We search 9 crystals that contain tantalum for one with an effective electron mass of 1.642 mₑ, within 0.030 mₑ, and calculate the effective electron mass with PBEsol in Quantum ESPRESSO for one candidate at a time. These calculations start from structures that we relax beforehand with PBE. For each candidate, the band gap is already known from earlier calculations:

| candidate | band gap (eV) |
|---|---|
| Li2TaPO6 (R3) | 3.32 |
| TaNbAl2O8 (Cm) | 3.69 |
| LiTa2AuO6 (R3) | 1.41 |
| Li2TaNbO6 (P4/m) | 1.99 |
| TaNbSbAsO10 (Amm2) | 2.40 |
| LaHfTaO6 (P312) | 4.19 |
| Na2TaNbO6 (R3) | 2.74 |
| Li2TaSbO6 (R3) | 3.02 |
| Li2TaAsO6 (R3) | 2.86 |

The choice follows a trend from earlier results for crystals that contain tantalum: where the band gap is larger, the effective electron mass is mostly larger.

First we calculate Na2TaNbO6 and obtain 0.748 mₑ. Too low. We therefore turn to LaHfTaO6, whose band gap is larger at 4.19 eV, and obtain 1.641 mₑ. This crystal meets the criterion, and the search closes.